Locating the pressure that yields a desired minimum direct gap for NaCl (rock salt)

For NaCl (rock salt), we vary the pressure until the minimum direct gap matches 5.7 eV to within 0.1 eV, calculated with PBEsol in Quantum ESPRESSO. Calculations are available only at 0, 2, 4 and 6 GPa.

At 2 GPa, the initial calculation yields 5.2 eV.
This is too low, and one run does not show which direction raises it. A second run at 4 GPa gives 5.5 eV.
Drawing a straight line through the last two results points to about 5.3 GPa. The run at 6 GPa, closest to this, gives 5.7 eV.
The search is complete after three runs, since this value matches the target within the tolerance.